This search covers 10 crystals that contain strontium. The target is a c-axis product of resistivity and mean free path of 56.9 ×10⁻¹⁶ Ω m², within 2.0 ×10⁻¹⁶ Ω m². We run r2SCAN in the unnamed plane-wave code for one candidate at a time.

Here is the volume per atom for each candidate, taken from earlier calculations.

```
candidate  structure  volume per atom (Å³)
SrGa2Ir3      P6/mmm                17.699
SrCuPdGe2      I-4m2                19.207
SrZnCuGe2      I-4m2                19.166
SrGe2         P6/mmm                25.648
SrMg2InGe       I4mm                25.490
SrZn3Ga         I4mm                20.074
SrGa2Ag3      P6/mmm                20.853
SrMg2InSn       I4mm                27.939
SrMg2AlIn       I4mm                26.873
SrSi2       I4_1/amd                22.780
```

Among crystals that contain strontium, the c-axis product of resistivity and mean free path is mostly larger where the volume per atom is larger. This is known from earlier results. We choose candidates with it in mind. For SrSi2, the first candidate, the c-axis product of resistivity and mean free path is 38.2 ×10⁻¹⁶ Ω m². The result is too low. Next comes a crystal with a larger volume per atom. We take SrMg2AlIn (26.873 Å³) and get 14.4 ×10⁻¹⁶ Ω m². Against the rule of thumb, SrMg2AlIn moves us away from the target. The volume per atom is clearly not all that counts. The search continues. Since the value fell short of the target, the next candidate was chosen with a larger volume per atom. The calculation for SrMg2InSn (27.939 Å³) yielded 57.6 ×10⁻¹⁶ Ω m². So this crystal is the one we wanted. We stop.